Tuning the in-plane stress of HfTa2Nb3C6 (Cm) by varying the biaxial strain in the (100) plane

Search over biaxial strain in the (100) plane for HfTa2Nb3C6 (Cm), target in-plane stress -21.0 GPa within 2.0 GPa, using PBEsol in VASP 6.6.1. Choice of setting is restricted to -3, -1.5, +1.5 and +3 %.

At +3 % the result is 16.7 GPa. The value is too high. Since more stretching needs more tensile stress, the next setting is -1.5 %, which gives -9.8 GPa. A straight line through the last two runs reaches the target near -3.4 %. The nearest available setting is -3 %, which gives -20.6 GPa. The target of -21.0 GPa is met within tolerance, so the search stops here.